Here the question is which of 10 gold-doped crystals reaches a change in volume per atom of 2.1 %, within 0.1 %. We answer it by calculating one candidate after another with PBE in the unnamed plane-wave code.

The following table reports the distance to the site's neighbours of each candidate as known from earlier calculations.

```
candidate   crystal structure                                                                defect  mean distance to neighbours (Å)
Co3Ni2Si10               C2/m                                            Au-doped, cell of 30 atoms                            2.531
Cs2YAgF6                Fm-3m                                            Au-doped, cell of 40 atoms                            2.529
MnFeNi5Pt                Pmm2                                            Au-doped, cell of 32 atoms                            2.672
Co4NiSi10                C2/m                                            Au-doped, cell of 30 atoms                            2.530
ZnSnAs2                 P-4m2                                            Au-doped, cell of 32 atoms                            2.528
PtIr7                    C2/m                                            Au-doped, cell of 32 atoms                            2.785
Mg6InAg                P4/mmm                                            Au-doped, cell of 32 atoms                            3.099
AlNi                     R-3m  Au-doped, +1.6% biaxial strain in the (0001) plane, cell of 32 atoms                            2.717
Ga5In3Sb8                  Pm                                            Au-doped, cell of 32 atoms                            2.722
ZrTi2Pb3O9               P4mm                                            Au-doped, cell of 30 atoms                            2.171
```

The choice follows a trend from earlier results for gold-doped crystals: those with a larger distance to the site's neighbours mostly have a smaller change in volume per atom.

The first candidate is Au-doped PtIr7, and its change in volume per atom is 0.4 %.

The result falls short of the target. We turn to a crystal with a smaller distance to the site's neighbours, Au-doped Co3Ni2Si10 with 2.531 Å, and obtain 3.5 %.

The linear estimate from the two latest results points to a distance to the site's neighbours near 2.646 Å. The closest remaining candidate is Au-doped MnFeNi5Pt, at 2.672 Å, which yields 0.6 %.

This search ends without success. Judging by the guiding rule and the results to date, the wanted crystal should show a distance to the site's neighbours from 2.531 Å to 2.672 Å. The candidates not yet tried all lie outside that interval. The closest value comes from Au-doped Co3Ni2Si10: 3.5 %.